**Data for NaLiCl2 (P4/mmm): minimum direct gap against biaxial strain in the (001) plane**

The biaxial strain in the (001) plane at which the minimum direct gap of NaLiCl2 (P4/mmm) comes to 5.655 eV, within 0.010 eV, is sought. Calculations were performed with WC in Quantum ESPRESSO 7.5. No settings other than -4.5, -3, -1.5 and 0 % were considered in the calculations.

The search is started at 0 %, where 5.373 eV is obtained.

The extreme setting used first gave too low a value. Consequently, only the settings on one side were left to be tried, and the run with −3 % followed, yielding 5.552 eV.

The target is estimated at about −4.7 % by a straight line through the two latest runs. The nearest setting that can be used is −4.5 %, and it gives 5.651 eV.

The deviation from the target is within the tolerance. The search was therefore closed.